Finding the share of As replaced by P at which GaAs (zinc blende) reaches a target Young's modulus

At which share of As replaced by P does the Young's modulus of GaAs (zinc blende) reach 106.39 GPa, within 1.00 GPa? Calculations with PBE in VASP 6.6.1 are used to find it. The available settings are 0, 25, 50, 75 and 100 %, and runs at any other setting are not possible.

Run 1, at 50 %: 112.00 GPa.

This is above the target. One run does not show which way to go, so a second run is made at 100 %. It gives 127.63 GPa.

The last two results, joined by a straight line, reach the target at about 32 %. At 25 %, the nearest available setting, the result is 105.87 GPa.

That meets the target of 106.39 GPa. Search complete.